Among 12 crystals that contain nickel, I searched for one whose maximum zone-centre phonon frequency without LO shift equals 496.5 cm⁻¹ to within 10.0 cm⁻¹, using SevenNet-0 calculations in SevenNet, one candidate at a time.

I used the already known mean atomic masses of the candidates, collected in the following table.

| candidate | mean atomic mass (u) |
|---|---|
| Al3NiRhIr (P3m1) | 72.5 |
| CoNiB (Fmmm) | 42.8 |
| Hf2CoNi3Si4 (C222) | 70.4 |
| NiAu2Sn3 (R-3c) | 134.8 |
| HfNi2Sb (Heusler) | 104.4 |
| NiRuGe2 (P2_1) | 76.3 |
| Ni4PtSi10 (R-3m) | 47.4 |
| Ni2PtRu3 (Cmmm) | 102.6 |
| NiPdGe2 (P2_1/c) | 77.6 |
| VCo2NiSi2 (Pmc2_1) | 47.3 |
| Fe2CoNi (Pmm2) | 57.3 |
| Ni3SeO6 (R3) | 35.1 |

Earlier results for crystals that contain nickel show that those with a higher mean atomic mass mostly have a lower maximum zone-centre phonon frequency without LO shift. I used this to guide the choice of the next candidate. The maximum zone-centre phonon frequency without LO shift of Ni2PtRu3, the first candidate, is 224.9 cm⁻¹. To raise the result, I turned to Ni4PtSi10, which has a lower mean atomic mass of 47.4 u. Its result is 358.2 cm⁻¹. Because this is too low, I picked Ni3SeO6 next, with a lower mean atomic mass (35.1 u). The calculation yields 657.6 cm⁻¹. A straight line through the last two results puts the target at a mean atomic mass of about 41.7 u. Of the remaining candidates, CoNiB comes nearest (42.8 u), and it gives 500.9 cm⁻¹. With this result, the crystal meets the target value 496.5 cm⁻¹, and no further candidates were needed.